The aim is to find the pressure at which the mean nearest-neighbour distance of ScTaO4 (Cmc2_1) reaches 1.939 Å, within 0.002 Å. This is determined by calculations with PBEsol in VASP. Calculations are available only at the following settings: 0, 3, 6 and 12 GPa.

A first calculation at 0 GPa gives 1.957 Å.

It is known that pressure usually brings the atoms closer together. As the value was too high, the search moved to 6 GPa, and the result was 1.939 Å.

The result agrees with the target of 1.939 Å within the tolerance, so no further runs were made.